# Search among crystals of three elements for a crystal with a given elastic constant C44

Which of 12 crystals of three elements has an elastic constant C44 of 44 GPa, within 2 GPa? I calculate the elastic constant C44 candidate by candidate with PBE in the unnamed code. The table below lists the volume per atom of each candidate, taken from earlier calculations.

| candidate | structure | volume per atom (Å³) |
|---|---|---|
| Sc3In2N5 | R-3m | 12.095 |
| ScInO3 | R3c | 12.573 |
| KPd2As2 | P4/mmm | 21.041 |
| ZnCd2Ag | Heusler | 19.077 |
| NaSbO3 | R-3 | 13.641 |
| Ca2BrCl3 | P-6m2 | 35.855 |
| Cd2SnSe3 | P-3m1 | 24.939 |
| Fe3Co2Ni | P-3m1 | 11.540 |
| CsRbBr2 | P4/mmm | 39.609 |
| V2In4O7 | P-3m1 | 18.366 |
| BaAl4Si3 | P4/mmm | 21.644 |
| LiAgO | I4/mmm | 13.685 |

Among crystals of three elements, a larger volume per atom has mostly gone with a lower elastic constant C44 in earlier results. I let this guide my choice.

1. Run 1: CsRbBr2, with an elastic constant C44 of 4 GPa.
2. Too low. The next candidate has a smaller volume per atom: Cd2SnSe3 (24.939 Å³). The result is 27 GPa.
3. The linear estimate points to a volume per atom of about 14.096 Å³. I take LiAgO, whose volume per atom of 13.685 Å³ is nearest among the remaining ones, and get 16 GPa.
4. The result for LiAgO moved away from the target, against the rule of thumb. The volume per atom is clearly not all that counts. I continue the search. With the result below the target, I go to a smaller volume per atom and calculate Fe3Co2Ni (11.540 Å³). It gives 43 GPa.

At 43 GPa, Fe3Co2Ni meets the target of 44 GPa. I needed four runs.